At which share of Ru replaced by Al does the volume per atom of ScRu (CsCl type) come to 16.54 Å³, within 0.10 Å³? This was answered with PET-OMat-S calculations in UPET 0.3.1. Runs were possible only at 0, 25, 50, 75 and 100 %.

A first calculation at 50 % returned 17.85 Å³. Too high, but one point did not fix the direction. A second run at 0 % gave 16.56 Å³. The tolerance was met at this point, and the search for 16.54 Å³ was complete.